The question was which of 12 crystals of four elements has a maximum zone-centre phonon frequency without LO shift of 156 cm⁻¹, within 30 cm⁻¹. We calculated the maximum zone-centre phonon frequency without LO shift for one candidate at a time with SevenNet-0+D3(BJ) in SevenNet.

The volume per atom of each candidate was already known from earlier calculations and is listed below.

| candidate | volume per atom (Å³) |
|---|---|
| Zn2Cd2SeS3 (R3m) | 23.0 |
| Sr2ZrPbO6 (Fm-3m) | 15.0 |
| BiSbTeSe2 (R-3m) | 29.0 |
| InSbTe2S (R3m) | 27.8 |
| Bi2Sb4Te7Se2 (Cm) | 30.9 |
| LiNbSb2O6 (P4mm) | 14.6 |
| AlInSi2O7 (C2/m) | 10.8 |
| BaSrHf2O6 (P4/mmm) | 14.3 |
| VCr2AlO6 (R3) | 9.9 |
| Ba2HfTiO6 (Fm-3m) | 13.7 |
| LaAl2SbO6 (R32) | 10.7 |
| Sc2ZnSe2S2 (Cmm2) | 25.7 |

For crystals of four elements, earlier results indicated that the maximum zone-centre phonon frequency without LO shift is mostly lower where the volume per atom is larger. The choice was guided by this.

We started with Sr2ZrPbO6, which gave 809 cm⁻¹. Too high. The next candidate, BiSbTeSe2, had a larger volume per atom of 29.0 Å³ and came out at 174 cm⁻¹. That matched the target of 156 cm⁻¹, and no further crystals were checked.